Among 9 crystals of space group P4/mmm that contain oxygen, I look for one whose effective electron mass is 0.476 mₑ within 0.010 mₑ. Each candidate gets its own MS2 calculation in VASP.

Earlier calculations provide the minimum direct gap for all candidates, as follows.

| candidate | minimum direct gap (eV) |
|---|---|
| CaGeSn2O6 | 2.72 |
| SrCaHf2O6 | 4.34 |
| MgZnO2 | 3.09 |
| BaSn2PbO6 | 2.42 |
| CaSn2PbO6 | 3.13 |
| BaCaSn2O6 | 2.46 |
| SrCaSn2O6 | 2.89 |
| SrHf2PbO6 | 3.42 |
| BaSrHf2O6 | 4.18 |

Earlier results for crystals of space group P4/mmm that contain oxygen show that those with a larger minimum direct gap mostly have a larger effective electron mass. I use this to choose the next candidate.

1. The first candidate is MgZnO2, with an effective electron mass of 0.234 mₑ.
2. Below the target. A crystal with a larger minimum direct gap comes next, BaSrHf2O6 with 4.18 eV, giving 0.472 mₑ.

This is the crystal I was looking for, so the search ends here.